Among 9 crystals of space group Fm-3m, the one with a minimum optical phonon frequency of 80.0 cm⁻¹, within 5.0 cm⁻¹, is sought. The minimum optical phonon frequency is calculated for one candidate at a time with r2SCAN in GPAW. The table below summarizes the mean atomic mass of each candidate, which does not need to be calculated.

| candidate | mean atomic mass (u) |
|---|---|
| Cs2SnI6 | 127 |
| Li3Ag | 32 |
| Na3P | 25 |
| Cs2LiLuCl6 | 66 |
| Cs2LiInCl6 | 60 |
| Na3Bi | 69 |
| K3Bi | 82 |
| Li3Bi | 57 |
| Cs2LiLaCl6 | 62 |

For crystals of space group Fm-3m, a higher mean atomic mass has been found in earlier results to go mostly with a lower minimum optical phonon frequency, and the selection was guided accordingly.

A first calculation is performed for Li3Bi and yields a minimum optical phonon frequency of 155.4 cm⁻¹. With the result above the target, K3Bi is selected next for its higher mean atomic mass of 82 u. This yields 59.1 cm⁻¹. A linear estimate from the two most recent results points to a mean atomic mass of about 77 u. The nearest remaining candidate is Na3Bi, with 69 u, for which 78.6 cm⁻¹ is obtained. As this value lies within the tolerance of the target, the search among the crystals was concluded with this candidate.